## Searching crystals that contain chlorine for a given band gap

We have 15 crystals that contain chlorine, and we want the one whose band gap comes to 5.39 eV, give or take 0.20 eV. Each candidate gets its own PW91 calculation in Quantum ESPRESSO. One thing to keep in mind is that the structures were relaxed with PBE before these calculations were done.

Here is the mean atomic mass of each candidate, known before the search starts.

| candidate | structure | mean atomic mass (u) |
|---|---|---|
| SrCl2 | rutile | 52.8 |
| Cs3Rb5Pb2Cl12 | R32 | 75.7 |
| Cd2BiCl | R3m | 117.3 |
| ScAlBr4Cl2 | P-1 | 57.8 |
| SrMgCl4 | Cmc2_1 | 42.3 |
| Cs2CdCl4 | I4/mmm | 74.3 |
| ScAlBr5Cl | P1 | 63.4 |
| Hg2BiCl | R3m | 161.4 |
| Cd2AsCl | P3m1 | 83.8 |
| Cs2GaAgCl6 | P-3m1 | 65.6 |
| ZnCl2 | rutile | 45.4 |
| PbCl2 | rutile | 92.7 |
| ScAlBr2Cl4 | P-1 | 46.7 |
| CaCl2 | rutile | 37.0 |
| NaLiICl | R3m | 48.1 |

Earlier results for crystals that contain chlorine show that those with a higher mean atomic mass mostly have a smaller band gap, and we use this to guide the choice.

Starting with Cs3Rb5Pb2Cl12, the band gap is 4.37 eV.

With the value below the target, SrCl2 is tried next for its lower mean atomic mass of 52.8 u. The result is 5.28 eV.

So this crystal is the one we wanted, and we are done.